Worked exercise: from a list of 14 gold-doped crystals, identify one with a maximum gap near the Fermi level of 0.46 eV, give or take 0.06 eV. The calculations use PBEsol in the unnamed plane-wave code and are done one by one.

For each candidate the distance to the site's neighbours has been calculated before, and the values are listed in the table.

```
candidate    crystal structure                                                                 defect  mean distance to neighbours (Å)
BiFeO3                     R3c                                             Au-doped, cell of 40 atoms                            2.190
Zn3Cd3TeSe5               P3m1                                             Au-doped, cell of 48 atoms                            2.577
CdP2                    Pna2_1                                             Au-doped, cell of 24 atoms                            2.440
Mg2ZnO3                   P2/m                                             Au-doped, cell of 48 atoms                            2.282
Mg2AsI                    P3m1  Au-doped, −0.75% biaxial strain in the (0001) plane, cell of 36 atoms                            2.523
PbTe                 rock salt                                             Au-doped, cell of 32 atoms                            3.011
ZnSiO3                     R-3                                             Au-doped, cell of 40 atoms                            2.141
TiO2                  I4_1/amd                                             Au-doped, cell of 30 atoms                            2.040
ZnS                        R3m                                             Au-doped, cell of 30 atoms                            2.427
AlAgO2                P6_3/mmc                                             Au-doped, cell of 32 atoms                            2.056
ZnO                   wurtzite                                             Au-doped, cell of 36 atoms                            2.236
ZnCdSi2As4                 I-4                                             Au-doped, cell of 64 atoms                            2.513
MgGeP2                   I-42d                                             Au-doped, cell of 40 atoms                            2.428
SiO2                    rutile                                             Au-doped, cell of 48 atoms                            1.992
```

For gold-doped crystals, earlier results indicate that the maximum gap near the Fermi level is mostly smaller where the distance to the site's neighbours is larger. We let this steer the search. The search opens with Au-doped Mg2ZnO3, which gives 0.79 eV. The result is above the target. The next candidate should have a larger distance to the site's neighbours, and Au-doped ZnS, at 2.427 Å, gives 1.57 eV. With Au-doped ZnS the value has moved the wrong way, which shows that the distance to the site's neighbours is not the only factor. We carry on with the search. To bring the value down, we move to Au-doped PbTe, whose distance to the site's neighbours of 3.011 Å is larger. Its result is 0.39 eV. Since the value is too low, we choose Au-doped Zn3Cd3TeSe5, with a smaller distance to the site's neighbours of 2.577 Å, and obtain 0.38 eV. Contrary to the rule of thumb, Au-doped Zn3Cd3TeSe5 takes us further from the target. Clearly the distance to the site's neighbours does not settle the matter alone, and we continue. To bring the value up, we move to Au-doped Mg2AsI, whose distance to the site's neighbours of 2.523 Å is smaller. Its result is 0.44 eV. That matches the target of 0.46 eV, so this crystal is the one sought.